Target maximum zone-centre phonon frequency without LO shift of InBSbP (R3m) and the corresponding pressure

The aim is to establish, by r2SCAN calculations in VASP 6.6.1, the pressure at which the maximum zone-centre phonon frequency without LO shift of InBSbP (R3m) equals 701 cm⁻¹ to within 2 cm⁻¹. Calculations can only be run at the following settings: 0, 1.5, 3 and 6 GPa.

A first calculation at 0 GPa yields 681 cm⁻¹.

Because the first setting was at the edge of the range and its value was too low, the remaining settings all lie in one direction. 3 GPa follows and returns 702 cm⁻¹.

The result is within tolerance of the target of 701 cm⁻¹, and the search closes here.